**Screening films that contain germanium by ionisation energy**

Among 9 films that contain germanium, we look for one with an ionisation energy of 3.4 eV, within 0.2 eV. We calculate candidates one by one with PW91 in VASP. All structures here are relaxed beforehand with PBE.

The next table collects the band gap for each candidate, as found in earlier calculations.

```
candidate       crystal structure              film  band gap (eV)
Mg2Ge(111)           antifluorite            11.1 Å           0.55
SiGe5(100)                   Imm2   8.1 Å, H-capped           1.02
Si3GeC2(100)                   C2            10.2 Å           0.21
SiGeO4(100)                  Cmmm             6.1 Å           3.07
SiGe3(10-10)               P6_3mc  13.9 Å, H-capped           0.63
SnGeSiC(11-20)               P3m1             7.5 Å           0.16
GeSe2(010)                   Fdd2            10.1 Å           1.04
GeSn(110)             zinc blende   4.4 Å, H-capped           1.40
GeO2(001)                P4_12_12             5.5 Å           1.96
```

The choice follows a trend seen in earlier results for films that contain germanium. Those with a larger band gap mostly have a higher ionisation energy.

The first candidate is GeSn(110). It gives 5.0 eV.

That is too high, so we turn to a crystal with a smaller band gap: Mg2Ge(111), with 0.55 eV. It gives 3.3 eV.

With this crystal the search is complete after two runs, since it is the one we are looking for.